## Solving for biaxial strain in the (0001) plane: the minimum direct gap of WMoS4 (P-6m2)

For WMoS4 (P-6m2), we search for the biaxial strain in the (0001) plane at which the minimum direct gap equals 1.37 eV within 0.02 eV. All runs use LDA+SOC in VASP. The structures come from a prior relaxation with PBE+D3(BJ). Runs are possible at -1, 0, +1 and +2 %, and at no other setting.

At −1 %, the first calculation yields 1.50 eV.

The run at the extreme setting returns a value above the target. This leaves settings on one side only, and the next candidate there is 0 %. It yields 1.37 eV. This matches the target 1.37 eV within the tolerance, so no further run is needed. The search uses two runs.